Candidates are calculated one after another until one has a maximum zone-centre phonon frequency without LO shift of 140.8 cm⁻¹, within 20.0 cm⁻¹. The pool holds 12 crystals that contain tellurium. The method is r2SCAN+D4 in the unnamed plane-wave code.

Already known for all candidates is the mean atomic mass. It appears in the table.

| candidate | mean atomic mass (u) |
|---|---|
| Ga2Te5 (I4/m) | 111.1 |
| In2TeSe (R3m) | 109.1 |
| In2Te5 (I4/m) | 123.9 |
| GaTe (P6_3/mmc) | 98.7 |
| B2Te5 (I4/m) | 94.2 |
| Hg5TeSe4 (I-4m2) | 144.6 |
| Ga4TeSe2S (P3m1) | 74.6 |
| La4TeSO4 (Cmmm) | 77.9 |
| CdHg3Te4 (P-4m2) | 153.1 |
| Ga3InTeSe3 (P3m1) | 86.1 |
| Sb2Te3 (R-3m) | 125.3 |
| Al4Te2SeS (P3m1) | 59.3 |

This search draws on earlier results for crystals that contain tellurium. In those, the maximum zone-centre phonon frequency without LO shift was mostly lower when the mean atomic mass was higher. The next candidate is chosen accordingly. For Ga2Te5, the first candidate, the maximum zone-centre phonon frequency without LO shift is 235.6 cm⁻¹. The value is too high. The search moves to a higher mean atomic mass. For Sb2Te3, with 125.3 u, the result is 173.0 cm⁻¹. This is above the target. The next candidate should have a higher mean atomic mass. The choice is Hg5TeSe4 (144.6 u), which gives 164.0 cm⁻¹. The target is lower. Hence CdHg3Te4 is tried, whose mean atomic mass is higher at 153.1 u. Its value is 145.9 cm⁻¹. This result meets the target of 140.8 cm⁻¹. The search ends with this crystal.